The aim is to find the strain along [0001] under uniaxial stress for which MgCdS2 (P3m1) has an isotopically pure lattice thermal conductivity at 300 K of 11.95 W/(m K), to within 0.05 W/(m K). Calculations with PBEsol, carried out in VASP 6.6.1, serve this purpose. The set of permitted settings comprises -1.5, 0, +1.5 and +3 % and nothing beyond these.

The first run, at 0 %, gives 12.61 W/(m K). This value is too high, and a single run does not indicate in which direction to proceed. A second run is therefore made at +3 %, giving 12.98 W/(m K). The value moved away from the target. The direction is therefore reversed, and a run at -1.5 % produces 11.96 W/(m K). The target is thereby reached within the tolerance, and the search closes after three runs.